This search looks for the strain along [0001] under uniaxial stress that gives LiTaO3 (R3c) a volume per atom of 10.431 Å³, within 0.007 Å³. Each run is a calculation with r2SCAN+SOC in the unnamed plane-wave code. The calculations could be run only at -1.6, -0.8, 0, +0.8 and +1.6 %.

The search begins at -0.8 %, which gives 10.466 Å³. The result is too high. Basic physics says that stretching a crystal usually gives it more volume. This makes -1.6 % the sensible next setting. It returns 10.431 Å³. That counts as a match for 10.431 Å³. The search stops after two runs.